## Hunting through crystals that contain hafnium for a target effective hole mass

My aim was a crystal with an effective hole mass of 0.38 mₑ, within 0.07 mₑ, chosen from 14 crystals that contain hafnium. I calculated each candidate's effective hole mass in turn with PBEsol in VASP 6.6.1. I started from earlier calculations, which provide the minimum direct gap of every candidate, as listed below.

| candidate | minimum direct gap (eV) |
|---|---|
| SrHfTiPbO6 (Pmmm) | 2.371 |
| ZrHf3O8 (Immm) | 3.735 |
| HfTiN2O (Cm) | 1.689 |
| HfTiSn2O8 (C2/m) | 1.987 |
| ZrHf2Si3N8 (P1) | 2.607 |
| Ba4ZrHf3S12 (P-1) | 1.046 |
| MgHfZnSnO6 (R3) | 3.163 |
| Hf2Al2O7 (C2/m) | 3.431 |
| HfTiO4 (P-42_1m) | 2.451 |
| BaHfBi2O6 (R32) | 0.602 |
| Ba3Hf2SnO9 (P4/mmm) | 2.966 |
| HfGeO3 (R3m) | 3.580 |
| HfTi3O8 (I-42m) | 2.536 |
| Hf5GeN8 (R-3m) | 0.814 |

To pick the next candidate, I leaned on a pattern seen in earlier results for crystals that contain hafnium: where the minimum direct gap is larger, the effective hole mass is mostly larger as well. The search opens with ZrHf3O8, whose effective hole mass turns out to be 1.94 mₑ. Since the value is too high, I chose HfTiN2O, with a minimum direct gap of 1.689 eV, which is smaller. The result is 0.79 mₑ. Fitting a straight line to the last two results suggests a minimum direct gap of about 0.960 eV. The nearest remaining candidate, Ba4ZrHf3S12 with 1.046 eV, gives 0.34 mₑ. So this is the crystal the search was meant to find.